I looked for a maximum zone-centre phonon frequency without LO shift of 396 cm⁻¹, within 10 cm⁻¹, among 11 crystals of space group R3m. Each candidate was calculated in turn, using SevenNet-0 in SevenNet.

Below is what earlier calculations give for the volume per atom of each candidate.

```
candidate   volume per atom (Å³)
AlRu8W3                    15.31
In5SbAs2P2                 29.56
Hf2Ti2MoN5                 10.53
Zn3AlGaO6                  11.24
Hf5AlSiC3                  15.56
ZrHf2CN                    14.98
Al2CuAg                    15.36
Al3In5P8                   24.16
BaZrNi2Sb2                 24.82
Al7As6P                    23.09
MgZn4O5                    12.39
```

I chose by volume per atom. In earlier results for crystals of space group R3m, crystals with a larger volume per atom mostly have a lower maximum zone-centre phonon frequency without LO shift.

1. MgZn4O5 came first, with a result of 586 cm⁻¹.
2. That is too high, so I picked a crystal with a larger volume per atom: Al7As6P, at 23.09 Å³. It gave 399 cm⁻¹.

That matches 396 cm⁻¹ within the tolerance. This is the one. It took two runs.